The task is to find the strain along [100] under uniaxial stress that brings the mean nearest-neighbour distance of Ga5Sb4As (Imm2) to 2.616 Å. A deviation of up to 0.001 Å is accepted. We use PBE in GPAW. The calculations can be done at -1.5, -0.75, 0, +0.75 and +1.5 % only.

We start at −1.5 %. The result is 2.607 Å. The current result is too low. Because stretching a crystal usually moves its atoms apart, the search turned to 0 %, which gave 2.616 Å. The result lies within the tolerance. No further runs are needed.